At which pressure does the band gap of CsInO2 (P6_3/mmc) come to 2.59 eV, within 0.05 eV? This is determined with WC in FLEUR MaX-R8.1. The structures had been relaxed with PBEsol before these calculations. Calculations are available only at 0, 4, 8 and 16 GPa.

The first run, at 0 GPa, gives 2.10 eV. The first run used an extreme setting and gave a value below the target, so only settings on one side remain. The next is 8 GPa, which gives 2.44 eV. Since the last step fell short, the run at 16 GPa, further in the same direction, follows and gives 2.70 eV. The target of 2.59 eV falls between the results for 8 GPa and 16 GPa, two adjacent settings, and no available setting reaches it within tolerance. The closest run is 16 GPa, giving 2.70 eV. Straight-line interpolation puts the target at roughly 12.6 GPa.